Among 13 crystals of space group Pmm2, a crystal with a density of 9.8 g/cm³ (tolerance 0.2 g/cm³) is sought. Each candidate is calculated separately with vdW-DF-C09 in SIESTA. The mean atomic mass of each candidate is already known and is listed below.

| candidate | mean atomic mass (u) |
|---|---|
| TiAlCu6 | 57.0 |
| TiAlNi6 | 53.4 |
| B2PN | 16.7 |
| AlBSbN | 43.4 |
| HfAg5Sn2 | 119.4 |
| GaBSbN | 54.1 |
| InBSbN | 65.3 |
| In2NiCuAg4 | 97.9 |
| GaInAsP | 72.6 |
| Sn2SeS | 87.1 |
| Zn3Ni3Ge2 | 64.7 |
| Nb3AlPtMo3 | 98.6 |
| Al2GaInN4 | 36.8 |

Selection rule, valid for crystals of space group Pmm2: a higher mean atomic mass mostly indicates a higher density, according to earlier results.

Candidate 1: AlBSbN. Calculated density: 4.5 g/cm³. To raise the result, Nb3AlPtMo3 is chosen, whose mean atomic mass is higher (98.6 u). Its value is 10.2 g/cm³. A straight line through the last two results puts the target at a mean atomic mass of about 94.7 u. Of the remaining candidates, In2NiCuAg4 (97.9 u) comes nearest. It gives 9.9 g/cm³. This is the crystal that was looked for. No further candidates are examined.